### A crystal with a chosen surface energy, picked from films with (11-20) faces

Among 9 films with (11-20) faces, which one has a surface energy of 0.8 J/m², within 0.1 J/m²? PBEsol calculations in VASP are run for one candidate at a time. The mean nearest-neighbour distance of each candidate is known from earlier calculations. The table lists them.

| candidate | crystal structure | film | mean nearest-neighbour distance (Å) |
|---|---|---|---|
| Ti2N(11-20) | R-3m | 6.0 Å | 1.9771 |
| TiRh(11-20) | WC type | 5.7 Å | 2.5803 |
| CoRuSi2Sb2(11-20) | R3m | 4.2 Å | 2.3335 |
| MgCd2O3(11-20) | P3m1 | 3.4 Å | 1.9684 |
| AlGaAsN(11-20) | R3m | 5.4 Å | 2.0072 |
| CdGeAsP(11-20) | R3m | 6.2 Å | 2.3628 |
| Al2SbAs(11-20) | R3m | 12.6 Å | 2.5053 |
| TiN(11-20) | WC type | 5.7 Å | 1.9848 |
| Ca2SbBr(11-20) | P-6m2 | 7.9 Å | 2.9810 |

For films with (11-20) faces, earlier results indicate that the surface energy is mostly lower where the mean nearest-neighbour distance is larger. The search uses this to decide which candidate to try. Al2SbAs(11-20) is calculated first. It gives 0.6 J/m². That is too low. So the next candidate has a smaller mean nearest-neighbour distance: CdGeAsP(11-20), with 2.3628 Å. It gives 0.5 J/m². The result for CdGeAsP(11-20) moved away from the target, against the rule of thumb. So the mean nearest-neighbour distance is not all that counts. The search goes on. To raise the result, a crystal with a smaller mean nearest-neighbour distance is chosen, namely CoRuSi2Sb2(11-20) at 2.3335 Å, and it yields 0.8 J/m². That matches 0.8 J/m². Search done after three runs.